Among 8 crystals of three elements, one with a mean nearest-neighbour distance of 2.2033 Å is sought. The tolerance is 0.0200 Å. Calculations run one by one with VASP and r2SCAN-L.

The following table lists each candidate with its mean atomic mass.

| candidate | structure | mean atomic mass (u) |
|---|---|---|
| GaAlN2 | R-3m | 31 |
| Al2TeS | P4/mmm | 53 |
| Cr8BC3 | P422 | 39 |
| B5As4N | R3m | 37 |
| ZnGeO3 | R-3 | 37 |
| CrCo2Ge | Heusler | 61 |
| MnCo2Ge | Heusler | 61 |
| CaMnO2 | P4/mmm | 32 |

The choice of candidate follows a rule for crystals of three elements. In earlier results, a higher mean atomic mass mostly came with a larger mean nearest-neighbour distance. First, GaAlN2 is calculated. It gives 2.0527 Å. The value is too low. The search moves to a higher mean atomic mass. For Cr8BC3, with 39 u, the result is 2.1241 Å. The last two results, joined by a straight line, suggest a mean atomic mass of about 48 u. Among those left, Al2TeS (53 u) is closest, and it gives 2.7590 Å. The search ends without a match. The results so far and the rule that guided the search place the wanted mean atomic mass between 39 u and 53 u. No untried candidate has a mean atomic mass in that range. The closest result was that of Cr8BC3, at 2.1241 Å.